The density of TaSiC2 (P3m1) depends on the biaxial strain in the (0001) plane. We look for the biaxial strain in the (0001) plane at which it equals 7.575 g/cm³, within 0.010 g/cm³. All runs use PBE in VASP 6.6.1. Only the settings 0, +0.75, +1.5 and +2.25 % are available for the calculations.

We begin at 0 %. The result is 7.817 g/cm³. Physics helps here: stretching a crystal usually lowers its density. The current value is too high. So we move to +1.5 %. Its result is 7.656 g/cm³. A straight line through the last two runs reaches the target at about +2.25 %. The nearest available setting is +2.25 %. It gives 7.578 g/cm³. The value matches the target within the tolerance. The search is complete after three runs.

The table that follows repeats each run described above. The runs are given in the order in which they were made.

| strain (%) | density (g/cm³) |
|---|---|
| 0 | 7.817 |
| 1.5 | 7.656 |
| 2.25 | 7.578 |